**A search over crystals of space group C2/m for a given mean nearest-neighbour distance**

We want to find, among 13 crystals of space group C2/m, one with a mean nearest-neighbour distance of 3.00 Å, give or take 0.03 Å. I calculate the mean nearest-neighbour distance with PBEsol in GPAW for one candidate after the other. Here are the candidates with their mean atomic masses, which are known in advance:

| candidate | mean atomic mass (u) |
|---|---|
| LuYNi4Si4 | 61 |
| Cs3I2Br | 122 |
| Ca3MnO4 | 30 |
| ZnCuO2 | 40 |
| RbAuBr3 | 104 |
| Ga2Sb2Te3Se3 | 100 |
| Li4BrCl3 | 27 |
| SiGe4 | 64 |
| ZnCuS2 | 48 |
| Pt6SiGe3 | 142 |
| GaIn2Te3 | 114 |
| TiTaC2 | 63 |
| Au3Pd2 | 161 |

What helps here is that, for crystals of space group C2/m, earlier results show a higher mean atomic mass mostly going with a larger mean nearest-neighbour distance. I picked candidates on that basis.

The first calculation, for LuYNi4Si4, gave 2.41 Å. That is too low, so the next candidate has a higher mean atomic mass: Cs3I2Br, with 122 u. It gave 3.77 Å. The linear estimate from the last two results is a mean atomic mass of about 87 u. The remaining candidate nearest to that is Ga2Sb2Te3Se3, at 100 u, and it gave 2.72 Å. Drawing a straight line through the last two results, the target should lie near a mean atomic mass of 106 u. The closest remaining candidate is RbAuBr3 (104 u), which gave 2.68 Å. With RbAuBr3, the result went the wrong way, which shows that the mean atomic mass doesn't decide everything. I continued the search. Since the result is below the target, I moved to a higher mean atomic mass and took GaIn2Te3 (114 u), which gave 2.99 Å. That matches the target of 3.00 Å within the tolerance, so this is the crystal I was looking for. It took five runs to find it.